Exercise: at which biaxial strain in the (0001) plane does the band gap of NaLiTa2O4 (P-3m1) reach 1.70 eV, within 0.03 eV? Calculations with PBE in VASP answer this. The available settings are limited to -0.8, 0, +0.8 and +1.6 %.

We begin at 0 % and obtain 1.61 eV.

This is too low, and one run cannot show which way to go, so a second run is made at -0.8 %. It gives 1.69 eV. The result meets the target 1.70 eV within the tolerance, so no further run is needed.